The volume per atom of crystals of 5 elements and the search for a target value

This section describes a search among 15 crystals of 5 elements for a volume per atom of 9.998 Å³, allowing 0.600 Å³. Candidates are calculated one at a time with PBEsol in SIESTA 5.4.2. Before the search begins, the mean atomic mass is known for all candidates. The values are listed below.

| candidate | structure | mean atomic mass (u) |
|---|---|---|
| LaScTaNbO8 | P2 | 48.8 |
| Mg2WMoH4O10 | P1 | 27.4 |
| Al2Ga3Sb2As2P | Cm | 68.7 |
| RbSrLaWO6 | F-43m | 59.2 |
| HfVNiPt5Si8 | Pm | 93.0 |
| ZnCdSiGeO6 | R3 | 37.4 |
| Mg3Zn2CdSe3S3 | Cm | 54.1 |
| SrLaZnSbO6 | F-43m | 51.0 |
| Ba2SrHfTi2O9 | Cmmm | 52.0 |
| Zn5CdTeSeS4 | Cm | 64.5 |
| AlGa3InSbAs4 | Cm | 77.2 |
| Zn2Cd2GeSnO8 | Pmm2 | 48.2 |
| Zr2HfMoC2N2 | Cm | 63.6 |
| Zr2HfTiNbN5 | Imm2 | 57.2 |
| AlNi2Cu3AgSn | Pmm2 | 70.2 |

For crystals of 5 elements, earlier results indicate that the volume per atom is mostly larger where the mean atomic mass is higher. The choice of candidates follows this trend.

For RbSrLaWO6, the first candidate, the calculation yields 15.637 Å³. This is too high, so the next candidate should have a lower mean atomic mass. We take Zn2Cd2GeSnO8, with a mean atomic mass of 48.2 u, and obtain 12.421 Å³. Drawing a straight line through the last two results, we expect the target near a mean atomic mass of 39.9 u. The closest remaining candidate is ZnCdSiGeO6 (37.4 u), which yields 10.197 Å³. Since the result falls within the tolerance, the search ends with this crystal.